The exercise asked at which biaxial strain in the (001) plane the volume per atom of Si3GeSn2 (Imm2) reached 25.731 Å³, within 0.020 Å³. Calculations with GFN1-xTB in tblite were used to answer it. The available settings were 0, +0.5, +1 and +1.5 %, and no calculations were made between or beyond them.

The first run, at 0 %, gave 25.512 Å³. At this stage the value was too low. It is known that stretching a crystal usually gives it more volume. The search therefore continued with +0.5 %, and the result was 25.606 Å³.

According to a straight line through the two latest points, the target lay near +1.16 %. A run at +1 %, as close to this as possible, gave 25.694 Å³. The result had moved towards the target without reaching it, so +1.5 % was tried next, with 25.782 Å³ as the result. The runs for +1 % and +1.5 %, neighbours among the available settings, lay on either side of 25.731 Å³. Both were outside the tolerance, so no setting was found. The nearer result was 25.694 Å³ for +1 %. Along a straight line between the two results, the target would have been reached at about +1.21 %.